Among 12 crystals of space group P3m1, we search for one whose effective hole mass equals 0.28 mₑ to within 0.02 mₑ. Each candidate is calculated in turn with LDA in CP2K.

The minimum direct gap of every candidate is already known from earlier calculations and is collected below.

```
candidate  minimum direct gap (eV)
GaB2PN2                       1.43
Ga3InS4                       1.19
Al8Se7S                       1.97
MgZnSe2                       1.46
Al2InSb3                      0.80
Zn2GeTe3                      1.03
Si4SnC5                       2.40
MgPbS2                        1.55
Zn3HgSeS3                     0.74
Al2AsP                        1.94
Al3SbAs2                      0.85
PTeI                          0.88
```

For crystals of space group P3m1, earlier results indicate that the effective hole mass is mostly larger where the minimum direct gap is larger. This relation helps in choosing which candidate to try.

We begin with MgPbS2, for which the calculation gives 0.61 mₑ. Since the value is too high, we move to a crystal with a smaller minimum direct gap, namely Zn3HgSeS3 at 0.74 eV. Its result is 0.29 mₑ. The search thus ends with this crystal, which matches the target of 0.28 mₑ within the tolerance. In total it took two runs.